Target: a density of 7.788 g/cm³ for MnFe2Si (Heusler), give or take 0.010 g/cm³. The setting to find is the strain along [111] under uniaxial stress. Calculations are done with PBEsol in Quantum ESPRESSO. The available settings are -2.4, -1.2, 0, +1.2 and +2.4 %. There are no runs at any other setting.

The first calculation, at 0 %, yields 7.688 g/cm³.

The value so far is too low. Since stretching a crystal usually lowers its density, the next setting to try is -2.4 %, on the side that this points to. It gives 7.792 g/cm³. That meets the target of 7.788 g/cm³ within the tolerance, which ends the search.